Among 9 films with (001) faces that contain oxygen, one with an electron affinity of 3.9 eV, within 0.1 eV, is sought. Calculations with PBE in CP2K are run one candidate at a time. Relaxation of the structures was done earlier, with PBEsol.

Earlier calculations give the band gap of each candidate. The table lists these values.

| candidate | crystal structure | film | band gap (eV) |
|---|---|---|---|
| TiO2(001) | C2/m | 6.3 Å | 2.53 |
| ScNbO4(001) | P2/c | 10.1 Å | 3.06 |
| CaMgO4(001) | P2_1/c | 7.8 Å | 3.08 |
| Hf2SeO3(001) | – | 10 Å, Se at the surface | 2.31 |
| ScAlO3(001) | Pnma | 7.4 Å | 3.73 |
| Zr5Si5S4O16(001) | – | 13 Å, S at the surface | 1.35 |
| CdSnO3(001) | Pnma | 5.5 Å | 0.91 |
| BiVO4(001) | I4_1/a | 5.8 Å | 2.64 |
| Ti2GeO6(001) | C2 | 17.8 Å | 3.36 |

We choose candidates using a trend in earlier results for films with (001) faces that contain oxygen. In these, the electron affinity is mostly smaller when the band gap is larger.

The first candidate is BiVO4(001). Its electron affinity comes out at 4.6 eV.

Too high. A crystal with a larger band gap is next. CaMgO4(001) has 3.08 eV and gives 1.4 eV.

Since the value is too low, we move to a smaller band gap. The candidate is ScNbO4(001) (3.06 eV), which gives 3.7 eV.

This search closes without a result. The target is 3.9 eV. The results so far place the wanted band gap between 2.64 eV and 3.06 eV. No untried candidate has a value there. The best result was 3.7 eV, for ScNbO4(001).